### Target shear modulus in crystals that contain carbon: candidate search

The question is which of 14 crystals that contain carbon reaches a shear modulus of 312.6 GPa within 4.0 GPa. Calculations with PET-OMAD-S in UPET address one candidate at a time. The table below lists the volume per atom of every candidate, taken from earlier calculations.

```
candidate  structure  volume per atom (Å³)
TaNb5C2N4       C2/m                  10.7
ZrHfCN            Pm                  12.0
ScZr2C3       I4/mmm                  12.6
MoSi4C5         P3m1                  10.8
Ti3NbC4        Pm-3m                  10.2
AlWCN           P3m1                  11.7
Zr3PC            R3c                  17.4
Zr2Nb4C3       P-3m1                  14.7
SiC7           P-43m                   6.8
Ta5Nb3C8         R3m                  11.0
NaC8            Fddd                  10.7
Hf5TaCN5        P3m1                  11.4
Ta2NbMoC4         Cm                  10.8
TaAlSiC          R3m                  13.0
```

The choice relies on earlier results for crystals that contain carbon: where the volume per atom is larger, the shear modulus is mostly lower.

Ti3NbC4 is calculated first: 163.7 GPa.

That is too low. Next comes a crystal with a smaller volume per atom: SiC7, at 6.8 Å³. It gives 309.9 GPa.

This is the crystal that was sought. The search ends.